The biaxial strain in the (001) plane at which MnCo7 (P4/mmm) attains a given density

Calculations with PET-OMat-S in UPET 0.3.1 serve to find the biaxial strain in the (001) plane at which the density of MnCo7 (P4/mmm) equals 8.680 g/cm³ within 0.020 g/cm³. Runs could be performed at -2.4, -1.2, 0, +1.2 and +2.4 % and at no other settings.

The first run, at 0 %, gives 8.782 g/cm³. It is known that stretching a crystal usually lowers its density. As the current value is too high, the next run uses +1.2 % and gives 8.690 g/cm³. With this value inside the tolerance, no further runs are needed.